Our task is to locate the biaxial strain in the (010) plane that brings the in-plane stress of GeSnSb4Se8 (Cm) to −3.4 GPa, within 0.2 GPa, by means of PBEsol calculations in VASP. Only the settings -3, -1.5, +1.5 and +3 % may be used for runs. Intermediate values are not accessible.

Starting at +1.5 %, we obtain 1.0 GPa. Because more stretching needs more tensile stress, a result that is too high tells us on which side of the current setting to look. The next run uses −1.5 % and yields −1.5 GPa. A straight line through the last two runs reaches the target at about −3.8 %. The nearest available setting is −3 %, which gives −3.4 GPa. This agrees with the target within the tolerance, and the search concludes.

The table that follows records each of the preceding runs, listed in the order in which they were carried out.

| strain (%) | in-plane stress (GPa) |
|---|---|
| 1.5 | 1.0 |
| −1.5 | −1.5 |
| −3 | −3.4 |